Suppose we need the lattice parameter c of CsScTl2F6 (I4/m) to be 9.451 Å, to within 0.010 Å. At which pressure does that happen? Calculations with PBEsol in VASP can tell us. For this question, the allowed settings are 0, 2, 4 and 8 GPa. A run at any other setting is not possible.

To begin, a run at 0 GPa yields 9.567 Å. So far the value is too high. Since pressure usually shortens the lattice parameters, the next setting should lie on the side this points to, so we try 4 GPa. It gives 9.447 Å. That is within the tolerance of the target, so the search is finished. By interpolating between the runs, we estimate that exactly 9.451 Å is reached at about 3.87 GPa.